We want to know at which pressure the mean nearest-neighbour distance of Sr2ZrNbO6 (P4/mmm) comes to 2.1839 Å, allowing 0.0030 Å either way. PBE calculations in VASP will tell us. The available runs cover 0, 4, 8 and 16 GPa, and no other settings.

We start at 0 GPa and get 2.2150 Å. At this point the result is too high, and pressure usually brings the atoms closer together. The search therefore continues with 4 GPa, which yields 2.1987 Å. Drawing a straight line through the last two results, we expect the target at about 7.6 GPa. We run at the closest available setting, 8 GPa, and get 2.1839 Å. We are within the tolerance now, so the search stops here after three runs.